**Setting the band gap of In2CdTe2Se2 (C2) through the strain along [100] under uniaxial stress**

Which strain along [100] under uniaxial stress brings the band gap of In2CdTe2Se2 (C2) to 0.77 eV? We accept anything within 0.01 eV. To find out, we run PBE in GPAW 26.7.0. Nothing between the listed points is computed. The available settings are -3, -1.5, 0, +1.5 and +3 %.

First try: +3 %. That gives 0.81 eV. With the extreme setting yielding an excessive value in the first run, the remaining candidates all lie on a single side. The subsequent calculation at +1.5 % returns 0.77 eV. That is close enough to the target. The search took two runs.